Which of these 12 sulfur vacancies has a defect formation energy of 3.678 eV, within 0.040 eV? To find out, we calculate the defect formation energy candidate by candidate, with PBE+D3(BJ) in VASP. The following table gives the maximum shift of a host atom for each candidate, as obtained in earlier calculations.

| candidate | crystal structure | defect | max. shift of a host atom (Å) |
|---|---|---|---|
| CrWSe2S2 | P3m1 | S vacancy (next to 3 W), cell of 23 atoms | 0.1 |
| Hf2Te2SeS | P3m1 | S vacancy, cell of 23 atoms | 0.1 |
| GaInS2 | R3m | S vacancy (next to 3 Ga), cell of 27 atoms | 0.2 |
| TiSnS4 | P-3m1 | S vacancy (next to 3 Ti), cell of 23 atoms | 0.3 |
| TaWS4 | P-6m2 | S vacancy (next to 3 Ta), cell of 23 atoms | 0.3 |
| TaMo3Te3S5 | Pm | S vacancy (site 4 of 5), cell of 23 atoms | 0.2 |
| WMo3Se2S6 | Cm | S vacancy (site 5 of 6), cell of 23 atoms | 0.1 |
| Ta2Se3S | P3m1 | S vacancy, cell of 23 atoms | 0.1 |
| NbS2 | P6_3/mmc | S vacancy, cell of 23 atoms | 0.4 |
| NbW2MoS8 | Pmm2 | S vacancy (site 4 of 4), cell of 23 atoms | 0.0 |
| TaWSeS3 | P3m1 | S vacancy (site 1 of 3), cell of 23 atoms | 0.0 |
| Ti2Se3S | P3m1 | S vacancy, cell of 23 atoms | 0.2 |

The choice is guided by what earlier results show for sulfur vacancies. Within this group, a larger maximum shift of a host atom mostly comes with a lower defect formation energy. The first candidate is the S vacancy in TiSnS4, and its defect formation energy comes out as 2.573 eV. This is too low, so we turn to a crystal with a smaller maximum shift of a host atom: the S vacancy in NbW2MoS8, whose maximum shift of a host atom is 0.0 Å. It gives 3.662 eV. This is close enough to the target, so we have found the crystal in question.